Calculations with PBE in CP2K were used to determine the strain along [001] under uniaxial stress for which ScTlF4 (P4/mmm) reaches a minimum direct gap of 4.439 eV, within 0.004 eV. Calculations are available only at 0, +1, +2 and +3 %, so the answer is limited to these settings.

At +1 %, the starting point, the result is 4.494 eV. Since the value is too high and one run cannot tell which way to go, we checked +2 % as well and found 4.466 eV. The last two runs, joined by a straight line, suggest roughly +3.0 %, and the nearest setting we could use, +3 %, yields 4.438 eV. The target, 4.439 eV, is thus reached within the tolerance after three runs, and the search ends.